The share of Mo replaced by Nb at which the volume per atom of Mo (bcc) equals 16.8 Å³ within 0.1 Å³ is sought. Calculations are carried out with PBEsol in VASP 6.6.1. Runs are restricted to the settings 0, 25, 50, 75 and 100 %.

The search is started at 50 %, where 16.3 Å³ is found. This value is below the target. Since the direction of the required change cannot be inferred from a single run, a second run is made at 25 %, which gives 15.8 Å³. The last two runs are joined by a straight line, which meets the target at roughly 75 %. A run at 75 %, the nearest available setting, yields 16.8 Å³. This result is accepted as within the tolerance, and the search is concluded.